Screening crystals of space group Pm-3m for a target bulk modulus

We search 11 crystals of space group Pm-3m for one with a bulk modulus of 77.9 GPa within 8.0 GPa, calculating bulk modulus with PBE in VASP 6.6.1 for one candidate at a time. Previously calculated mean nearest-neighbour distances for all candidates are as follows.

| candidate | mean nearest-neighbour distance (Å) |
|---|---|
| Na4BrCl3 | 2.8885 |
| Sc3InN4 | 2.2858 |
| SnPb3SeS3 | 3.0164 |
| Sc3TlB | 2.5398 |
| Ca3GeN | 2.6115 |
| Ca3AsN | 2.5827 |
| Sc3AlN4 | 2.2181 |
| Sn4Te3Se | 3.1638 |
| Sc3GaN4 | 2.2387 |
| Zr4C3N | 2.3411 |
| Ru3GaC | 2.1769 |

Candidates are ordered using a trend found earlier for crystals of space group Pm-3m, in which a larger mean nearest-neighbour distance mostly goes with a lower bulk modulus. Initial candidate: Na4BrCl3, with 22.8 GPa. The value falls short of the target. Ca3AsN, whose mean nearest-neighbour distance is smaller at 2.5827 Å, is calculated next. It gives 60.7 GPa. A straight line through the last two results places the target at a mean nearest-neighbour distance of about 2.4439 Å. The closest remaining candidate is Sc3TlB (2.5398 Å), which gives 76.7 GPa. This crystal meets the criterion. The search ends after three runs.